Among 13 crystals that contain zinc, we look for one with a density of 5.763 g/cm³ within 0.100 g/cm³. The density is calculated for one candidate at a time with PBE in VASP. The mean atomic mass is available for all candidates and appears in the following table.

| candidate | structure | mean atomic mass (u) |
|---|---|---|
| ZnAlNi6C2 | P4/mmm | 46.85 |
| Sr3ZnFe2O6 | P4/mmm | 44.66 |
| Li2ZnCdP2 | P-4m2 | 42.27 |
| MnZnSe2 | P-3m1 | 69.56 |
| Mg2ZnGeO4 | P4mm | 31.33 |
| ZnIn6SiN8 | P3m1 | 55.90 |
| Ce2Zn17 | R-3m | 73.25 |
| Mg3ZnO4 | Cm | 25.29 |
| Mg2Zn2SiSnO8 | Imm2 | 32.44 |
| ZnCd3Te2Se2 | Fmm2 | 101.97 |
| Zn2CdSe3 | P3m1 | 80.01 |
| Zn12WMo | R-3m | 76.02 |
| Zn5Se2S3 | Cm | 58.10 |

The choice of candidates is guided by earlier results for crystals that contain zinc. In these, the density is mostly higher when the mean atomic mass is higher. Starting with Zn12WMo, the result is 7.705 g/cm³. The result is above the target. A lower mean atomic mass is chosen next: Li2ZnCdP2, with 42.27 u, which gives 4.014 g/cm³. Drawing a straight line through the last two results gives a mean atomic mass near 58.26 u. Zn5Se2S3, with a mean atomic mass of 58.10 u, is the nearest candidate left and yields 4.488 g/cm³. Too low a result calls for a higher mean atomic mass. The candidate Ce2Zn17, at 73.25 u, gives 7.360 g/cm³. The last two results, joined by a straight line, point to a mean atomic mass of about 64.83 u. MnZnSe2 is nearest among those left (69.56 u) and gives 5.817 g/cm³. This value is within the tolerance. The search ends with this crystal, after five runs.